Among 9 crystals that contain scandium, one with a maximum zone-centre phonon frequency without LO shift of 680.2 cm⁻¹, within 10.0 cm⁻¹, was sought. Each candidate was calculated in turn with PBEsol in the unnamed code.

For each candidate the volume per atom was known from earlier calculations, as listed in the following table.

```
candidate    structure  volume per atom (Å³)
ScTaMnCo          P4mm                  14.3
ScBO3             R-3c                   9.9
ScGa2InN4         P3m1                  13.1
ScZrTaO6        P4_2nm                  12.1
Sc2Ge2O7          C2/m                  12.4
LaSc2RuO6           R3                  12.4
ScNbB4          P6/mmm                   9.3
Li12Sc4SO11       Amm2                  11.6
Ba2ScNbO6       P4/mmm                  13.8
```

Previous results for crystals that contain scandium indicated that the maximum zone-centre phonon frequency without LO shift mostly fell as the volume per atom rose, those with a larger volume per atom having a lower maximum zone-centre phonon frequency without LO shift. The search followed this. The search began with ScBO3, which gave 1220.4 cm⁻¹. The result was too high. Next came ScGa2InN4, with a larger volume per atom of 13.1 Å³, which gave 677.9 cm⁻¹. That result was within the tolerance, and the search among the crystals ended with this one.